Calculations with the unnamed code at the PBEsol level were used to find the biaxial strain in the (100) plane for which the in-plane stress of CoCuGe2 (Pmn2_1) lies within 0.100 GPa of 0.703 GPa. I could run the calculations only at the following settings: -1, -0.5, +0.5 and +1 %.

The starting point was -0.5 %, where the value came out as -0.677 GPa. It is known that more stretching needs more tensile stress. Because the current value was too low, this pointed to +1 % as the next setting, and the run there gave 1.239 GPa.

The last two runs, joined by a straight line, point to about +0.58 %. I therefore calculated at +0.5 % and obtained 0.675 GPa. With this value inside the tolerance, I ended the search, having made three runs.